The aim is to find the biaxial strain in the (100) plane that gives AlGaInSb3 (Imm2) a mean nearest-neighbour distance of 2.677 Å, to within 0.002 Å. Runs with PBEsol in VASP settle the question. Runs are available only at the following settings: -1, 0, +1 and +2 %.

The search starts at 0 %, which gives 2.692 Å. Going to -1 % is the natural next step, because the value is too high and stretching a crystal usually moves its atoms apart. The run at -1 % gives 2.678 Å. The result lies within the tolerance, and the search is finished.